# Search among crystals that contain oxygen for a target linear thermal expansion coefficient at 300 K

This search covers 10 crystals that contain oxygen. It looks for a linear thermal expansion coefficient at 300 K of 35 ×10⁻⁶/K, within 1 ×10⁻⁶/K. Each run is a PBEsol calculation in VASP for a single candidate. The bulk modulus of each candidate is known from earlier calculations. The values are listed below.

| candidate | structure | bulk modulus (GPa) |
|---|---|---|
| Cs3TaO8 | I-42m | 30.21 |
| AlHO2 | Pmn2_1 | 178.84 |
| LuVO4 | I4_1/amd | 147.08 |
| AlBiO3 | R3c | 141.43 |
| BaMoO4 | I4_1/a | 63.43 |
| Al3GaO6 | R3 | 236.95 |
| ZrTiO4 | I4_1/amd | 200.45 |
| LiOsO3 | R3c | 171.99 |
| SrAuO2 | P4/mmm | 112.05 |
| HfSnO4 | I4_1md | 208.34 |

Guide for the search: earlier results for crystals that contain oxygen. In these, the linear thermal expansion coefficient at 300 K is mostly smaller where the bulk modulus is higher.

1. First, Al3GaO6 is tried. Its linear thermal expansion coefficient at 300 K is 6 ×10⁻⁶/K.
2. The value lies below the target. So the next candidate should have a lower bulk modulus. BaMoO4 is chosen, at 63.43 GPa. Its result is 12 ×10⁻⁶/K.
3. The last result is too low. A crystal with a lower bulk modulus is next. This is Cs3TaO8, with a bulk modulus of 30.21 GPa. It gives 35 ×10⁻⁶/K.

This crystal matches the target of 35 ×10⁻⁶/K. The search is complete after three runs.